Which of 11 crystals that contain silicon has a band gap of 2.203 eV, within 0.200 eV? The band gap is determined for one candidate at a time with GPAW 26.7.0 using PBEsol+D3(BJ). The geometries entering these calculations stem from an earlier relaxation with r2SCAN.

For all candidates the mean atomic mass is available in advance, as the following table shows.

\begin{tabular}{lr}
\hline
candidate & mean atomic mass (u) \\
\hline
CaZnSi2O6 (C2/c) & 25.76 \\
CaMgSi2O6 (C2/c) & 21.65 \\
Rb2SiF6 (Fm-3m) & 34.78 \\
Si2GeSnC2 (Imm2) & 45.26 \\
Si6GeC5 (P31m) & 25.10 \\
Si3Sb4 (Fd-3m) & 81.61 \\
Na2SrSiS4 (I-42m) & 36.24 \\
Si3GeO8 (C2) & 23.74 \\
ZnCdSiGeO6 (R3) & 37.45 \\
MgSiO3 (Cmcm) & 20.08 \\
SiGeO4 (P-6m2) & 27.45 \\
\hline
\end{tabular}

Among crystals that contain silicon, earlier results indicate that a higher mean atomic mass mostly goes together with a smaller band gap, which served as a guide in selecting the next candidate.

The first calculation, for Si6GeC5, returns 1.414 eV. Too low a result leads next to MgSiO3, whose mean atomic mass of 20.08 u is lower, and the calculation gives 5.060 eV. On a linear estimate from the two latest results, the target corresponds to a mean atomic mass of roughly 24.01 u, so Si3GeO8 (23.74 u), the closest of those left, is calculated next and yields 4.881 eV. Taken together, the results obtained so far and the rule that guided the search place the desired crystal at a mean atomic mass between 23.74 u and 25.10 u, yet none of the untried candidates falls within that window. The closest value came from Si6GeC5, at 1.414 eV.